Among 8 crystals of space group R3, a crystal with a minimum optical phonon frequency within 2 cm⁻¹ of 44 cm⁻¹ is sought. Each candidate is calculated in turn with PET-MAD-S 1.6+D3(BJ), using UPET. Earlier calculations give the volume per atom for every candidate, as shown in the following table.

```
candidate,volume per atom (Å³)
Ru4Ge3Pb,15.32
Na2ZrMoO6,11.93
Sn3Se4S2,24.98
BiSbI6,41.55
Al3Ga3WO12,9.43
Al2Ga3InP6,20.90
TiPbCl6,27.58
ScSbI6,39.44
```

Among crystals of space group R3, a larger volume per atom has mostly gone with a lower minimum optical phonon frequency in earlier results, and the search uses this as a guide.

For the first candidate, ScSbI6, the minimum optical phonon frequency comes out as 41 cm⁻¹.

The value is too low, so we turn to TiPbCl6, whose volume per atom is smaller at 27.58 Å³. Its result is 43 cm⁻¹.

This crystal satisfies the tolerance and is the one looked for, and the search concludes after two runs.